The question addressed was which of 12 crystals that contain chromium attains a formation energy of -2.01 eV/atom, within 0.08 eV/atom. The formation energy was calculated successively for single candidates, using PBE with ABINIT. The mean atomic mass, already known for each candidate, is listed in the following table.

```
candidate  structure  mean atomic mass (u)
VCrCl2F6       Fm-3m                  28.8
CrCoB2          Amm2                  33.1
MnCrO4          Cmmm                  28.5
CrInCN        P4/mmm                  48.2
VCrO3            R32                  30.2
K3LiCr2O8      P-3m1                  25.4
NbCrCN           R3m                  42.7
CrWP4             Cm                  60.0
Cr2CN          P-3m1                  32.5
TiCr3N          R-3m                  43.6
TiCr3O6           R3                  30.0
K6CrRhF12       R-3m                  30.9
```

Earlier results for crystals that contain chromium show that those with a higher mean atomic mass mostly have a higher formation energy. This is used to guide the choice of candidates.

1. The first candidate was NbCrCN, for which a formation energy of -0.51 eV/atom was obtained.
2. The value exceeds the target. Accordingly, MnCrO4, whose mean atomic mass is lower at 28.5 u, was calculated next and yielded -1.79 eV/atom.
3. A linear estimate from the last two results indicated a mean atomic mass of about 26.1 u. The nearest remaining candidate, K3LiCr2O8 (25.4 u), yielded -2.03 eV/atom.

This crystal is therefore the one that was sought, and the search is ended.